Tuning of the lattice parameter c of HgPbTe2 (R-3m) by pressure

Sought is the pressure at which HgPbTe2 (R-3m) has a lattice parameter c of 21.16 Å, within 0.02 Å. Calculations with PET-OMAD-S in UPET are used. Results can be obtained at 0, 1, 2 and 3 GPa and at no intermediate or additional settings.

A first run is made at 1 GPa, giving 21.48 Å.
It is known that pressure usually shortens the lattice parameters. With the current value too high, 2 GPa was therefore chosen next, and 21.31 Å was obtained.
From a straight line through the last two results, the target is expected at about 2.9 GPa. The run at 3 GPa, the nearest possible, gives 21.17 Å.
With this, 21.16 Å is matched within the tolerance after three runs, and the search is closed.